We want the strain along [110] under uniaxial stress at which LaAlO3 (cubic perovskite) has a uniaxial stress of 5.622 GPa, give or take 1.000 GPa. I used PBEsol in VASP 6.6.1 to find it. I can only run it at -3, -1.5, +1.5 and +3 %.

I started at -3 %. That gives -11.640 GPa.
Right now the value is too low. Since more stretching needs more tensile stress, I moved to +1.5 %. The value there is 5.110 GPa.
That is close enough to the target of 5.622 GPa, and I stopped there.